### Tuning the linear thermal expansion coefficient at 300 K of HfAlPd2 (Heusler) by pressure

Target: linear thermal expansion coefficient at 300 K of HfAlPd2 (Heusler) equal to 9.43 ×10⁻⁶/K ± 0.40 ×10⁻⁶/K, varying the pressure. Method: PET-OMAD-S, run in UPET. Calculations are available only at the following settings: 0, 4, 8 and 16 GPa.

The search begins at 4 GPa, where the value obtained is 11.47 ×10⁻⁶/K. This is too high. A single run does not show the direction of change, so a second run is made at 0 GPa, giving 13.34 ×10⁻⁶/K. A straight line through the two most recent runs puts the target at roughly 8.4 GPa. The next run uses 8 GPa, the closest possible setting, and yields 10.12 ×10⁻⁶/K. The change was in the correct direction but too small. Continuing to 16 GPa gives 8.29 ×10⁻⁶/K. Between the neighbouring settings 8 GPa and 16 GPa the result passes 9.43 ×10⁻⁶/K, yet both results lie outside the tolerance. The best available setting is 8 GPa, giving 10.12 ×10⁻⁶/K. A linear estimate puts the target at roughly 11.0 GPa.

The following table lists each run described above, in the order performed.

```
pressure (GPa),linear thermal expansion at 300 K (×10⁻⁶/K)
4,11.47
0,13.34
8,10.12
16,8.29
```